# Finding the biaxial strain in the (0001) plane that gives MoSe2 (P6_3/mmc) the desired density

Calculations with LDA in Quantum ESPRESSO were used to determine at which biaxial strain in the (0001) plane the density of MoSe2 (P6_3/mmc) comes to 7.35 g/cm³, within 0.02 g/cm³. Runs are available at -1.5, -0.75, 0, +0.75 and +1.5 % and at no other settings, which means the setting in question can only be one of these.

The search begins at 0 %, where the result is 7.27 g/cm³.

It is known that stretching a crystal usually lowers its density. With the current value too low, this pointed the search toward −0.75 %, and the run there gave 7.35 g/cm³.

That is close enough to 7.35 g/cm³ to fall within the tolerance, and no further runs were needed.